For Ge2SiN4 (I-42d), the biaxial strain in the (001) plane giving a band gap of 2.571 eV within 0.010 eV is located with WC calculations in SIESTA. The accessible settings are limited to -1.5, -1, -0.5 and 0 %.

At -0.5 %, the first run yields 2.503 eV. Too low, but with one run the direction is unknown. A second run at -1 % gives 2.575 eV. This is within tolerance of the target, and the search ends.